### Searching crystals that contain arsenic for a target estimated Vickers hardness

Among 16 crystals that contain arsenic, I want one whose estimated Vickers hardness is 4.0 GPa, within 0.1 GPa. I run PET-OMat-S+D3(BJ) in UPET, one candidate after another. Earlier calculations give the mean nearest-neighbour distance of each candidate:

| candidate | structure | mean nearest-neighbour distance (Å) |
|---|---|---|
| GaInAs2 | P3m1 | 2.51 |
| AlInAs2 | P-4m2 | 2.51 |
| Al2In2SbAsP2 | Pm | 2.48 |
| Al2GaInSbAsP2 | Cm | 2.46 |
| Al3Ga2As3P2 | Imm2 | 2.41 |
| In3As2P | P6_3mc | 2.60 |
| AlIn4AsP4 | Cm | 2.48 |
| Al2AsP | R3m | 2.38 |
| In7Sb3As3P | P1 | 2.66 |
| Al2In4As3P3 | Cm | 2.47 |
| In8As7P | R3 | 2.62 |
| In8As5P3 | Pm | 2.59 |
| Ga3SbAsP | Cm | 2.44 |
| InAs | Pa-3 | 2.64 |
| Al5Ga3Sb3As5 | Cm | 2.50 |
| Al2Ga4As3P3 | P3m1 | 2.40 |

For crystals that contain arsenic, I know from earlier results that the estimated Vickers hardness is mostly lower when the mean nearest-neighbour distance is larger. I pick candidates accordingly.

First candidate: In7Sb3As3P. Result: 3.5 GPa.

Below target. The next choice is In8As7P, with a smaller mean nearest-neighbour distance of 2.62 Å, giving 3.8 GPa.

A linear estimate gives a mean nearest-neighbour distance of about 2.59 Å. Among the remaining candidates, In8As5P3 is closest with 2.59 Å. It gives 4.1 GPa.

That matches 4.0 GPa, so the search ends here.